# Screening of crystals that contain bismuth for a specified mean nearest-neighbour distance

We sought to identify which of 9 crystals that contain bismuth has a mean nearest-neighbour distance of 2.06 Å, to within 0.04 Å, by calculating the mean nearest-neighbour distance of one candidate at a time with PBE in Quantum ESPRESSO 7.5. For each candidate the mean atomic mass is already available, and the values are listed below.

| candidate | structure | mean atomic mass (u) |
|---|---|---|
| Mn2InBiO6 | R3 | 53 |
| ScInBiN | P3m1 | 96 |
| Sr4NbBiO8 | C2/m | 56 |
| La4Bi3Sb | Pm-3m | 163 |
| NaLiBi2O6 | R3 | 54 |
| CuBiSe2 | R3m | 108 |
| AlInBiAs | Pmm2 | 106 |
| InBi | wurtzite | 162 |
| TiZnBi2O6 | Amm2 | 63 |

Among crystals that contain bismuth, earlier results show that a higher mean atomic mass generally goes with a larger mean nearest-neighbour distance. This trend guided the choice of candidates.

CuBiSe2 was calculated first, with a mean nearest-neighbour distance of 2.57 Å.

Since the value was too high, Sr4NbBiO8 was calculated next, its mean atomic mass of 56 u being lower. The result was 2.19 Å.

To lower the value, a candidate with a lower mean atomic mass was selected. Mn2InBiO6, with 53 u, gave 2.06 Å.

This crystal thus satisfies the target of 2.06 Å and concludes the search.